At which biaxial strain in the (111) plane does CsRbPtI6 (F-43m) have a band gap of 1.126 eV? We accept a deviation of 0.006 eV. The calculations use HSE06@PBE in GPAW 26.7.0. Structure relaxation was a separate step. It used another method, r2SCAN. You can run the calculation at -2.4, -1.6, -0.8 and 0 %, but at no other setting.

The search starts at -2.4 %, with a result of 1.087 eV. The first setting was at the edge of the range. Its result is too low. The remaining settings all lie on one side of it. Next comes -1.6 %, which gives 1.125 eV. This lies within the tolerance. The search took two runs.